Finding the strain along [100] under uniaxial stress that gives LaTaO4 (Cmc2_1) a target band gap

Here we search for the strain along [100] under uniaxial stress that brings the band gap of LaTaO4 (Cmc2_1) to 3.683 eV within 0.030 eV, using PBEsol in VASP 6.6.1. Our choice is restricted to -3, -1.5, 0, +1.5 and +3 %, because these are the only settings at which a run can be done.

Our first calculation is at 0 %. It gives 3.317 eV.
That is too low, and from a single run we cannot tell which way to go. A second run at −3 % gives 3.688 eV.
This matches the target of 3.683 eV within the tolerance, so the search stops after two runs.